# A target effective electron mass among crystals of three elements

Among 10 crystals of three elements, we look for one with an effective electron mass of 0.414 mₑ ± 0.020 mₑ. Candidates are calculated one by one with rSCAN in VASP.

The table lists the band gap of each candidate, taken from earlier calculations.

\begin{tabular}{lrr}
\hline
candidate & structure & band gap (eV) \\
\hline
BiTeF & P6\_3mc & 1.418 \\
Ga4As3P & Cm & 1.184 \\
ScNbO4 & P2/c & 3.776 \\
YAlO3 & cubic perovskite & 3.405 \\
GaBP2 & P-4m2 & 0.684 \\
SiGeO4 & C2 & 4.631 \\
Tl3AsO3 & R3m & 1.489 \\
LiTlCl3 & Fm-3m & 1.083 \\
SnSiO4 & P2\_1 & 3.801 \\
AlGa2Sb3 & I-4m2 & 0.721 \\
\hline
\end{tabular}

The choice follows a trend from earlier results for crystals of three elements: where the band gap is larger, the effective electron mass is mostly larger as well.

For Tl3AsO3, the first candidate, the calculated effective electron mass is 0.628 mₑ. To bring the value down, the next choice has a smaller band gap: AlGa2Sb3, with 0.721 eV, giving 0.049 mₑ. A linear estimate from the last two results places the target near a band gap of 1.205 eV. The closest candidate left is Ga4As3P, at 1.184 eV, which yields 0.072 mₑ. The last result is below the target, so BiTeF follows, whose band gap of 1.418 eV is larger. It yields 0.298 mₑ. No untried candidate has a band gap between 1.418 eV and 1.489 eV, which is where the results and the search rule place the wanted crystal. The search therefore stops here. Of all results, the one for BiTeF came closest, with 0.298 mₑ.